The question is simple: for which biaxial strain in the (001) plane does the density of Ni2Pd2SiGe3 (Pm) come to 8.310 g/cm³, within a margin of 0.010 g/cm³? Calculations with PBEsol in VASP supply the answer. The calculations can only be run at a fixed set of settings, however: -2, -1, 0, +1 and +2 %.

At 0 %, the starting point, the result is 8.447 g/cm³.

At this point the value is too high. It is well established that stretching a crystal usually lowers its density, so +1 % is the sensible next step. It gives 8.376 g/cm³.

A linear estimate from the last two runs points to roughly +1.9 %, so the next run is at +2 %, the nearest available, giving 8.307 g/cm³.

That lies within the tolerance, and no further runs are needed.